**On the strain along [110] under uniaxial stress at which Al2Ga4Sb3P3 (P-4m2) attains a set uniaxial stress**

The search concerns Al2Ga4Sb3P3 (P-4m2): which strain along [110] under uniaxial stress gives a uniaxial stress of −0.48 GPa, within 0.10 GPa? It is carried out with SevenNet-0 in SevenNet. Only the settings -2.4, -1.2, +1.2 and +2.4 % can be used for runs.

First, +2.4 % is tried, giving 1.05 GPa. The value so far is too high. Since more stretching needs more tensile stress, +1.2 % was run next. It gave 0.52 GPa. A linear estimate from the last two runs puts the target near −1.1 %. The closest setting available is −1.2 %, which gives −0.51 GPa. The target is reached within the tolerance, and the search is stopped.